### Screening crystals that contain niobium for a wanted electronic permittivity

The task is to pick, from 10 crystals that contain niobium, a crystal whose electronic permittivity is 6.8, within 0.1. The electronic permittivity is computed with PBE in VASP 6.6.1, one candidate after another.

The table below lists the band gap of each candidate, as known from earlier calculations.

```
candidate          structure  band gap (eV)
Li2TaNbO6               Pmm2           1.91
K2TaNbO6                 R3m           2.28
Ba3CaNb2O9             P-3m1           2.85
Cs3NbO8                I-42m           2.85
CaNbAsO6                P312           2.30
Cs2TaNbO6               Pmm2           1.88
Li2TaNbO6               P4mm           1.78
KNbO3       cubic perovskite           1.51
NbCu3Se2S2              Cmm2           1.46
KNaTaNbO6                 R3           2.27
```

Earlier results for crystals that contain niobium suggest that a larger band gap usually goes with a lower electronic permittivity, and we use that to guide the choice.

I started with Cs3NbO8, whose electronic permittivity comes out as 2.8.

That is too low, so the next candidate should have a smaller band gap: NbCu3Se2S2, with 1.46 eV. It gives 6.8.

That is within tolerance, so this crystal is the answer to the search.